Our aim is a strain normal to the plane of 0.904 % for ZnHgSe2 (P3m1), within 0.200 %, by choosing the biaxial strain in the (10-10) plane. We find the right setting through PBE calculations done with GPAW. We are restricted here to a fixed set of settings, namely -1.6, -0.8, +0.8 and +1.6 %.

At +0.8 %, the first calculation yields −0.799 %.
The result is too low. Physics helps with the next choice here: a crystal that is stretched in a plane usually gets thinner across it. Following this, we move to −1.6 %, which gives 1.666 %.
A linear estimate from the last two runs points to about −0.86 %. The nearest setting we can use is −0.8 %, and it gives 0.824 %.
This is within the tolerance, so the search ends here.